Picking a crystal from the crystals that contain copper by its mean nearest-neighbour distance

Question for this entry: which of the 12 crystals that contain copper reaches a mean nearest-neighbour distance of 2.219 Å (within 0.030 Å)? Each candidate gets its own AM05 calculation in SIESTA 5.4.2.

Known beforehand for all candidates: the mean atomic mass, as follows.

| candidate | structure | mean atomic mass (u) |
|---|---|---|
| InCuO2 | R-3m | 52.59 |
| YCuO2 | R-3m | 46.11 |
| CuS | P6_3mc | 47.80 |
| AlCuTe2 | R3m | 86.43 |
| K2FeCuF6 | P4/mmm | 31.16 |
| LiFe2CuO6 | R32 | 27.82 |
| InCu2Au | P4/mmm | 109.72 |
| LaCuSO | P4/nmm | 62.63 |
| CdCu2SnTe4 | I-42m | 108.58 |
| TiCu | WC type | 55.71 |
| YCuO2 | P6_3/mmc | 46.11 |
| CuPd | CsCl type | 84.98 |

I go by a trend among crystals that contain copper: a higher mean atomic mass usually comes with a larger mean nearest-neighbour distance.

I started with LaCuSO and got 2.373 Å.

The result is above the target, so I picked CuS, with a lower mean atomic mass of 47.80 u. Result: 2.230 Å.

Good enough: this crystal meets the target, and it took two runs.